For HfNi2Si2 (I4/mmm), the thickness of a film with (100) faces is varied until the mean nearest-neighbour distance comes within 0.001 Å of 2.310 Å. All runs use PBEsol in the unnamed code. The choice of setting is limited to 3.7, 5.6, 7.4 and 9.3 Å.

The first run, at 7.4 Å, gives 2.334 Å.

Too high. A single run cannot show the direction, so 5.6 Å is tried next. It gives 2.322 Å.

The direction was right, the distance too short. A run at 3.7 Å gives 2.310 Å.

This is within the tolerance of the target. The search ends.